### Matching a desired estimated Vickers hardness within a set of crystals that contain silicon

Our question is which of 12 crystals that contain silicon has an estimated Vickers hardness equal to 7.33 GPa, within a tolerance of 0.80 GPa. We answer it by calculating one candidate at a time, with PET-MAD-S 1.6 in UPET 0.3.1. For each candidate, the bulk modulus is known from earlier calculations and is shown below.

| candidate | structure | bulk modulus (GPa) |
|---|---|---|
| SiSn | wurtzite | 58.88 |
| Si5C | P3m1 | 105.48 |
| SiGe | zinc blende | 77.97 |
| SiGe6Sn5 | P31m | 53.67 |
| SiSnC2 | P3m1 | 172.54 |
| Si3Ge2C | Cmc2_1 | 110.08 |
| SiGe | Cm | 77.64 |
| Si3Ge3N8 | R-3m | 280.22 |
| SiGeSnN4 | P2_1/m | 182.04 |
| Si4GeC5 | I-4m2 | 201.29 |
| Si4Ge7Sn3 | R3m | 63.97 |
| Si5SnN8 | Pm | 190.17 |

Earlier results for crystals that contain silicon show that those with a higher bulk modulus mostly have a higher estimated Vickers hardness. We use this trend to guide our choice. For the first run we choose Si5C, and obtain 9.52 GPa. The result lies above the target. We therefore turn to SiGe (zinc blende), which has a lower bulk modulus of 77.97 GPa, and obtain 7.16 GPa. With this result we have found the crystal we were looking for, and no further candidates need to be examined.